# Finding the share of Zr replaced by Ti that gives LiZr (P4/nmm) a target volume per atom

We want to find the share of Zr replaced by Ti that brings the volume per atom of LiZr (P4/nmm) to 20.354 Å³, give or take 0.200 Å³, using PET-OMat-S in UPET 0.3.1. Runs can be done at 0, 25, 50, 75 and 100 %, but not at any setting in between or beyond.

A first calculation at 100 % yields 18.429 Å³. The value from the first run, taken at one end of the settings, is too low. Settings on one side are all that is left to try. Next comes 50 %, giving 20.303 Å³. That falls close enough to 20.354 Å³, and the search is done.